Share of Si replaced by In and the lattice parameter c of TiTaSi2Ge2 (C2)

The aim was to find the share of Si replaced by In at which the lattice parameter c of TiTaSi2Ge2 (C2) reached 4.993 Å, within 0.005 Å. Each run was a PET-MAD-S 1.6 calculation in UPET. No runs were possible at settings other than 0, 8.33, 12.5 and 25 %.

At 8.33 %, the first result was 5.004 Å. Since the result was too high and a single run did not show the direction, 12.5 % was tried next. The value there was 5.016 Å. The last step went the wrong way, so the next run was at 0 %, on the other side. It gave 4.978 Å. No setting met the target. The target of 4.993 Å lay between the results for the neighbouring settings 0 % and 8.33 %, but neither result was within the tolerance. The closest was 8.33 %, with 5.004 Å. A straight line between the two results reaches the target at about 4.8 %.